Among 14 crystals that contain carbon, I search for a density of 8.88 g/cm³ within 0.30 g/cm³, using rev-vdW-DF2 in VASP for one candidate after another.

For all candidates, the mean atomic mass is known in advance:

```
candidate	mean atomic mass (u)
In4SnC2 (R3m)	86
CaTl2C2 (P-3m1)	95
Ge2SnPb2C (P3m1)	115
CaGeCS (Pmm2)	39
Hf2Si4Ge3C3 (P3m1)	60
GeC11 (P-6m2)	17
SnAs2Se5C (P3m1)	75
SiGe2C (P3m1)	46
GePb4C3 (Pmm2)	117
Si3PbC (C2/m)	61
CO2 (R-3c)	15
SiC11 (P-6m2)	13
BeIn2SiC2 (P-6m2)	48
SiPb6C3 (R3m)	131
```

In earlier results for crystals that contain carbon, the density mostly rises with the mean atomic mass, so a higher mean atomic mass points to a higher density. I picked candidates on that basis.

1. Starting with Si3PbC, I obtain a density of 5.45 g/cm³.
2. The last result falls short, so I turn to GePb4C3, whose mean atomic mass of 117 u is higher. This gives 8.86 g/cm³.

This is the crystal I was looking for.